### Selecting from crystals of space group R3m by density of states near the Fermi level

We search 9 crystals of space group R3m for a density of states near the Fermi level of 0.377 states/eV per atom. The tolerance is 0.020 states/eV per atom. Candidates are calculated one after the other with vdW-DF-C09 in SIESTA. Before these calculations, all structures had been relaxed with PBE+D3(BJ).

Below, each candidate appears with its known mean atomic mass.

<table>
<tr><th>candidate</th><th>mean atomic mass (u)</th></tr>
<tr><td>AuBiAsCl</td><td>129.1</td></tr>
<tr><td>LaZrBr2</td><td>97.5</td></tr>
<tr><td>MnAlGaSe4</td><td>66.8</td></tr>
<tr><td>AlGaTeSe2</td><td>76.4</td></tr>
<tr><td>ScBi3Te2Se</td><td>143.7</td></tr>
<tr><td>ZnSiCS</td><td>34.4</td></tr>
<tr><td>NbTeS</td><td>84.2</td></tr>
<tr><td>GaAsTeSe2</td><td>86.0</td></tr>
<tr><td>GaInTeSe2</td><td>94.0</td></tr>
</table>

Among crystals of space group R3m, those with a higher mean atomic mass mostly have a higher density of states near the Fermi level, according to earlier results. The search uses this trend.

1. We start with GaAsTeSe2. It gives 0.147 states/eV per atom.
2. Since this is too low, a crystal with a higher mean atomic mass is taken next: LaZrBr2, with a mean atomic mass of 97.5 u, which gives 1.127 states/eV per atom.
3. Too high, so a crystal with a lower mean atomic mass is tried: GaInTeSe2, at 94.0 u, which gives 0.245 states/eV per atom.

The search found no matching crystal. Judging by the results and the guiding rule, the wanted mean atomic mass lies between 94.0 u and 97.5 u. The untried candidates all fall outside these limits. Of the computed crystals, GaInTeSe2 came nearest, at 0.245 states/eV per atom.